At which pressure does WSnO5 (Pmm2) attain a volume per atom of 13.840 Å³, within 0.060 Å³? PBEsol calculations in VASP address this. Runs are available at 0, 4, 8 and 12 GPa and at no intermediate values.

Starting from 4 GPa, the result is 13.703 Å³. Physical reasoning sets the next step: pressure lowers the volume per atom. As the value is too low, the search continues at 0 GPa and obtains 14.022 Å³. The search ends without a match. Results for 0 GPa and 4 GPa, which are adjacent settings, bracket the target of 13.840 Å³, but both fall outside the tolerance. Of the two, 4 GPa comes closest at 13.703 Å³. Linear interpolation places the target near 2.3 GPa.